Using PBEsol in Quantum ESPRESSO 7.5, we look for the biaxial strain in the (001) plane that brings the density of states near the Fermi level of Al5NiAg2 (Pmm2) to 0.356 states/eV per atom, within 0.004 states/eV per atom. The answer has to come from a fixed set of settings, because runs are possible only at -2.4, -1.2, 0, +1.2 and +2.4 %.

The first run, at -2.4 %, gives 0.402 states/eV per atom.
Our first choice is the setting at one end of the range, and the result is too high. Only one side is left to search. We continue with -1.2 %, which gives 0.380 states/eV per atom.
A straight line through the last two runs reaches the target at about +0.1 %. The nearest available setting is 0 %, which gives 0.359 states/eV per atom.
That value lies close enough to the target, 0.356 states/eV per atom, and we stop after three runs.